### Minimum optical phonon frequency of Ge2SnPb (Pmm2) as a function of biaxial strain in the (100) plane

We want the biaxial strain in the (100) plane at which Ge2SnPb (Pmm2) has a minimum optical phonon frequency of 17.54 cm⁻¹, with a tolerance of 0.50 cm⁻¹. Each run is a PBEsol calculation in the unnamed plane-wave code. For this question, the set of allowed settings is fixed: -2.4, -1.6, -0.8 and 0 %.

Run 1 is at 0 % and gives 27.25 cm⁻¹. The result of the first run, made at the edge of the range of settings, was above the target. This leaves settings on one side only. Of these, −0.8 % is run next, with the result 26.16 cm⁻¹. Continuing in the same direction, we run at −1.6 %. The result is 23.15 cm⁻¹. A straight line through the last two runs reaches the target at about −3.09 %. The nearest available setting is −2.4 %, and it gives 17.87 cm⁻¹. The result meets the target of 17.54 cm⁻¹ within the tolerance. The search stops here.